Target for this search: a c-axis product of resistivity and mean free path of 14.32 ×10⁻¹⁶ Ω m², within 2.00 ×10⁻¹⁶ Ω m², among 14 crystals that contain tungsten. Candidates are calculated in turn with PBEsol in Quantum ESPRESSO 7.5. Listed here is volume per atom for the candidates, as found in earlier calculations.

| candidate | structure | volume per atom (Å³) |
|---|---|---|
| W2Mo | CdI2 type | 15.554 |
| TiW2 | CdI2 type | 15.608 |
| WGe2 | I4/mmm | 14.884 |
| WSiGe | I4mm | 14.105 |
| TiWN | P3m1 | 11.921 |
| WMoGeC | P3m1 | 12.766 |
| TaNbW2 | P4/mmm | 16.457 |
| WSi2 | I4/mmm | 13.351 |
| Nb2W | I4/mmm | 16.768 |
| NbWCN | P3m1 | 10.543 |
| VWN | P4/nmm | 10.881 |
| TaCuW2 | P4mm | 15.124 |
| AlWCN | P3m1 | 11.739 |
| Nb2WCN2 | P3m1 | 10.560 |

For crystals that contain tungsten, earlier results indicate that c-axis product of resistivity and mean free path mostly falls where volume per atom is larger. The search uses this to pick candidates.

For the first candidate, TaNbW2, the c-axis product of resistivity and mean free path comes out at 6.57 ×10⁻¹⁶ Ω m².

Since the result is too low, TiW2 is chosen next for its smaller volume per atom of 15.608 Å³, and it gives 7.24 ×10⁻¹⁶ Ω m².

Too low. Next is WGe2, whose volume per atom of 14.884 Å³ is smaller, with a result of 15.30 ×10⁻¹⁶ Ω m².

This crystal is the one that was looked for, and the search ends here.